Question: at which pressure does AgAuBr2 (P3m1) reach a lattice parameter a of 4.137 Å, to within 0.005 Å? The answer comes from PET-MAD-S 1.6+D3(BJ) calculations run in UPET. Keep in mind that results exist only at 0, 0.5, 1, 1.5 and 2 GPa.

A first calculation at 0 GPa comes out at 4.208 Å. So far the result is too high. We know that pressure usually shortens the lattice parameters, so the search moves to 1 GPa. That run gives 4.159 Å.

A linear estimate from the last two runs points to about 1.45 GPa. We use 1.5 GPa, the closest setting available, and get 4.137 Å. That counts as a match for the target, and the search ends here after three runs.

For reference, this is the full set of runs, in the order in which we made them.

| pressure (GPa) | a (Å) |
|---|---|
| 0 | 4.208 |
| 1 | 4.159 |
| 1.5 | 4.137 |